## Search of zinc-doped crystals for a wanted substitution energy

Calculations with r2SCAN in the unnamed code were used to find, among 12 zinc-doped crystals, one whose substitution energy is 1.7 eV, within 0.1 eV. One candidate was calculated at a time. Listed below is the distance to the site's neighbours of each candidate, taken from earlier calculations.

| candidate | crystal structure | defect | mean distance to neighbours (Å) |
|---|---|---|---|
| YGa3Pt | I-4m2 | Zn-doped, cell of 25 atoms | 2.49 |
| Ba2LaSbO6 | R-3 | Zn-doped, cell of 40 atoms | 2.23 |
| GaCuSe2 | I-42d | Zn-doped, cell of 40 atoms | 2.47 |
| ThAl2 | cubic Laves | Zn-doped, cell of 24 atoms | 2.82 |
| Cu2GeS3 | Imm2 | Zn-doped, cell of 30 atoms | 2.34 |
| Ga2AgAsSe2 | I-4m2 | Zn-doped, cell of 30 atoms | 2.45 |
| Al2AsP | P-4m2 | Zn-doped, cell of 32 atoms | 2.39 |
| Cu3Pt | Cu3Au type | Zn-doped, cell of 32 atoms | 2.58 |
| MnB2 | P6/mmm | Zn-doped, cell of 24 atoms | 2.33 |
| LiMg7 | P-6m2 | Zn-doped, +0.5% biaxial strain in the (0001) plane, cell of 24 atoms | 3.10 |
| Al2Ga4P5N | C2 | Zn-doped, cell of 36 atoms | 2.07 |
| FeNi3 | Cu3Au type | Zn-doped, cell of 32 atoms | 2.51 |

Among zinc-doped crystals, earlier results indicate that the substitution energy is mostly lower where the distance to the site's neighbours is larger. This served as a guide in the search.

A value of 0.1 eV was obtained for Zn-doped Cu3Pt, the first candidate. Too low, so the search moved to a smaller distance to the site's neighbours, choosing Zn-doped Cu2GeS3 at 2.34 Å. It gave -0.4 eV. The result for Zn-doped Cu2GeS3 moved away from the target, against the rule of thumb, so the distance to the site's neighbours is not all that counts. The search was continued. To bring the result up, Zn-doped Al2Ga4P5N was taken next, as its distance to the site's neighbours of 2.07 Å is smaller. It gave 1.8 eV. The target of 1.7 eV is met within the tolerance, so this crystal is the one that was sought.